Identifying a crystal with a specified elastic constant C11 among crystals of space group I-42m

Among 10 crystals of space group I-42m, we searched for one with an elastic constant C11 of 99.7 GPa to within 3.0 GPa. Each candidate was calculated in turn with PBEsol as implemented in the unnamed code.

For each candidate, the mean nearest-neighbour distance has been calculated previously. The values are collected below.

| candidate | mean nearest-neighbour distance (Å) |
|---|---|
| In4GeSb2Se | 2.6886 |
| Au2HgSiTe4 | 2.6336 |
| Be2AlCuS4 | 2.1542 |
| LiMg2GaS4 | 2.3428 |
| Zn2AlAgO4 | 1.8914 |
| Cu2HgSiSe4 | 2.3764 |
| ZnAl2SiAs4 | 2.3976 |
| AlCd2AgSe4 | 2.4875 |
| KNa2AsO4 | 1.9905 |
| GaTlCu2S4 | 2.3150 |

In earlier results for crystals of space group I-42m, crystals whose mean nearest-neighbour distance is larger mostly have a lower elastic constant C11. We rely on this trend when selecting candidates.

We started with LiMg2GaS4, which gave 66.8 GPa.

With the result below the target, we turned to Be2AlCuS4, whose mean nearest-neighbour distance of 2.1542 Å is smaller. It yielded 134.2 GPa.

A linear estimate based on the last two results points to a mean nearest-neighbour distance of about 2.2507 Å. The next candidate was therefore GaTlCu2S4, at 2.3150 Å, which gave 99.1 GPa.

It is therefore the crystal that was looked for. The search required three runs.